Target: a change in volume per atom of 1.4 %, within 0.1 %, among 11 point defects in crystals that contain cadmium. Candidates are run one by one with SevenNet-0+D3(BJ) in SevenNet. For each candidate, the distance to the site's neighbours from earlier calculations is as follows.

```
candidate   crystal structure                                                                defect  mean distance to neighbours (Å)
Zn2CdHgS4                P3m1                                            Al-doped, cell of 32 atoms                            2.300
MgCd5TeSe5                 Cm                                            Zn-doped, cell of 36 atoms                            2.488
MgCdTe2                   R3m  P-doped, +0.75% biaxial strain in the (0001) plane, cell of 28 atoms                            2.496
CdP2                   Pna2_1                                            Te-doped, cell of 24 atoms                            2.573
Cd2SeS                     Pm                                             P-doped, cell of 32 atoms                            2.483
CdAg2GeTe4              I-42m                                            Sb-doped, cell of 32 atoms                            2.848
In2CdSnO6               P-3m1                                                              12.5% Hg                            2.346
MgZn2Cd2O5                R3m                                            Ga-doped, cell of 30 atoms                            1.884
Zn3CdSe4                 Pmm2    I-doped, +1.2% biaxial strain in the (100) plane, cell of 32 atoms                            2.780
CdSb2O6                 P-31m                                            Mo-doped, cell of 27 atoms                            1.991
CdCl2                    R-3m                                                              14.3% Sb                            2.716
```

The choice is guided by earlier results for point defects in crystals that contain cadmium: where the distance to the site's neighbours is larger, the change in volume per atom is mostly larger as well.

The first candidate is P-doped Cd2SeS. Its change in volume per atom comes out at -0.4 %.

The result falls short, so the search moves to a larger distance to the site's neighbours: Sb-doped CdAg2GeTe4 (2.848 Å) yields 1.5 %.

With this result the search is complete: this crystal meets 1.4 %.